Crystals of two elements with a target minimum direct gap: a computational search

To identify which of 8 crystals of two elements has a minimum direct gap of 3.19 eV within 0.20 eV, we compute the minimum direct gap of individual candidates sequentially with evGW0@r2SCAN in VASP. All calculations were performed on structures previously relaxed at the HSE06+D3 level.

The mean atomic mass of each candidate, already known, is listed below.

```
candidate  structure  mean atomic mass (u)
AsCl3            R-3                  45.3
SiI3             R-3                 102.2
GaS         P6_3/mmc                  50.9
GeCl3            R-3                  44.7
HgO             Pnma                 108.3
HgCl2           Pnma                  90.5
InSe             R3m                  96.9
AsCl5           C2/m                  42.0
```

Among crystals of two elements, previous calculations indicate that a higher mean atomic mass generally accompanies a smaller minimum direct gap, and the selection is made accordingly.

1. For the first candidate, SiI3, the calculation yields 5.47 eV.
2. The value lies above the target. The next candidate, HgO, has a higher mean atomic mass of 108.3 u and gives 3.25 eV.

Accordingly, this is the crystal in question, and the search ends here.